The task was to determine the biaxial strain in the (001) plane that brings the strain normal to the plane of Mn3FeNi4 (P4/mmm) to 2.3 % within 0.3 %. I used PBEsol in VASP 6.6.1 for this. Only the settings -2, -1, +1 and +2 % can be run, and no values in between.

I began at -1 %, which gave 1.7 %.

It is known that a crystal that is stretched in a plane usually gets thinner across it. As the value was too low, the next run used -2 %, and the result was 3.3 %. No setting meets the requirement. The target of 2.3 % lies between the results for -2 % and -1 %, which are neighbouring settings, but neither result is within the tolerance. The closer of the two is -1 %, with 1.7 %. A straight line between the two results reaches 2.3 % at about -1.4 %.